We search 11 films that contain niobium for one with a density of states near the Fermi level of 0.70 states/eV per atom within 0.02 states/eV per atom, calculating the density of states near the Fermi level with PBE in GPAW for one candidate at a time.

We collect the mean nearest-neighbour distance of the candidates, taken from earlier calculations, in the following table.

| candidate | crystal structure | film | mean nearest-neighbour distance (Å) |
|---|---|---|---|
| Hf2TaNbC4(010) | C2/m | 4.8 Å | 2.19 |
| TaNbSe8(100) | P422 | 6.0 Å | 2.49 |
| NbW2(001) | I4/mmm | 4.8 Å | 2.68 |
| NbWSi2Ge2(010) | Amm2 | 7.0 Å | 2.60 |
| NbGa3(100) | I4/mmm | 5.7 Å | 2.71 |
| Nb3Ga2(100) | P4/mbm | 10.4 Å | 2.63 |
| NbWMo(001) | Cmcm | 9.1 Å | 2.71 |
| NbGe2(0001) | P6_222 | 9.1 Å | 2.64 |
| Nb2W5Mo3(100) | – | 8 Å, Nb at the surface | 2.68 |
| TiNbAl4(010) | Amm2 | 5.9 Å | 2.73 |
| TiNbC(11-20) | P3m1 | 4.6 Å | 2.05 |

Earlier results for films that contain niobium show that those with a larger mean nearest-neighbour distance mostly have a higher density of states near the Fermi level, and this trend guides the choice among the candidates. The search begins with TaNbSe8(100), which yields 0.47 states/eV per atom. To bring the value up, we select NbWSi2Ge2(010), whose mean nearest-neighbour distance of 2.60 Å is larger, and obtain 0.70 states/eV per atom. This crystal therefore matches the target of 0.70 states/eV per atom, and the search stops after two runs.